# The biaxial strain in the (0001) plane at which NiPtTe2 (R3m) reaches a target mean nearest-neighbour distance

At which biaxial strain in the (0001) plane does the mean nearest-neighbour distance of NiPtTe2 (R3m) come to 2.569 Å? We accept results within 0.001 Å. The calculations use PBE+D3(BJ) in VASP 6.6.1. The runs are limited to 0, +0.75, +1.5 and +2.25 %.

We start at 0 %. The result is 2.544 Å. The value so far is too low. We know that stretching a crystal usually moves its atoms apart. So the next run used +0.75 %. It gave 2.551 Å. Fitting a straight line to the last two runs, we expect the target at about +2.68 %. We run at +2.25 %, as close as we can get. The result is 2.569 Å. So the target of 2.569 Å is met within the tolerance. It took three runs.